## Matching a prescribed maximum lasting d-shell moment within a set of crystals of space group R3c that contain oxygen

Calculations with PBEsol+DMFT in w2dynamics are used, one candidate at a time, to find which of 9 crystals of space group R3c that contain oxygen has a maximum lasting d-shell moment of 3.895 μB to within 0.200 μB. The crystal structures had been relaxed beforehand with r2SCAN. DMFT describes the paramagnet at 600 K.

The table below lists the maximum instantaneous d-shell moment of each candidate, taken from earlier calculations.

| candidate | max. instantaneous moment of a d shell (μB) |
|---|---|
| CrBiO3 | 3.04 |
| LiNbO3 | 1.36 |
| VGaO3 | 2.14 |
| MgTiO3 | 1.17 |
| TiIrO3 | 1.36 |
| TiGaO3 | 1.31 |
| CdTiO3 | 1.18 |
| BiFeO3 | 4.71 |
| VInO3 | 2.14 |

As earlier results for crystals of space group R3c that contain oxygen show, those with a larger maximum instantaneous d-shell moment tend to have a larger maximum lasting d-shell moment, which serves as a guide in choosing candidates.

For CdTiO3, the first candidate, the maximum lasting d-shell moment comes out as 0.055 μB.

With the value too low, BiFeO3 follows, having a larger maximum instantaneous d-shell moment of 4.71 μB. It gives 4.685 μB.

Too high a result points to a smaller maximum instantaneous d-shell moment, and VGaO3, at 2.14 μB, is calculated next, yielding 1.954 μB.

Too low a result points to a larger maximum instantaneous d-shell moment, and CrBiO3, at 3.04 μB, is calculated next, yielding 2.900 μB.

After four runs, the search ends without a match. Going by the results so far and the rule that guided the search, the wanted crystal should have a maximum instantaneous d-shell moment between 3.04 μB and 4.71 μB, yet none of the untried candidates falls in that range. The closest result was that of BiFeO3, with 4.685 μB.